The density of crystals of space group I4mm and the search for a set value

The task: find, among 14 crystals of space group I4mm, one with a density of 10.27 g/cm³, to within 0.30 g/cm³. Each candidate is calculated separately with PET-OMat-S in UPET.

The table below gives the mean atomic mass of all candidates. These values are known beforehand.

```
candidate,mean atomic mass (u)
Mn4Fe3Co4Ni4Cu,57.6
ZrHfCrN3,60.6
ScIrSi3,64.3
TaNbS5,62.0
Y2Sc2AlN5,36.5
ZrVHg,114.3
CoNiCu,60.4
SrPt2BiP,143.5
NiCuRu,74.4
Li4Zr3Ti,43.7
CuAgSn,96.7
FeCoNi,57.8
CeBC,54.3
GaIn6As2P5,76.0
```

In crystals of space group I4mm, mean atomic mass and density mostly rise together: a higher mean atomic mass goes with a higher density. Earlier results show this, and we use it here.

First candidate: FeCoNi. Result: 8.64 g/cm³.

Below the target. Next candidate: GaIn6As2P5, with a higher mean atomic mass of 76.0 u. Result: 5.74 g/cm³.

GaIn6As2P5 breaks the rule of thumb. Its result moved away from the target. Clearly mean atomic mass is not the only factor. We go on. Since the result is too low, we choose a crystal with a higher mean atomic mass. This is ZrVHg, at 114.3 u. Its result is 9.92 g/cm³.

Since the result is too low, we choose a crystal with a higher mean atomic mass. This is SrPt2BiP, at 143.5 u. Its result is 10.50 g/cm³.

So the search ends with this crystal, close enough to 10.27 g/cm³.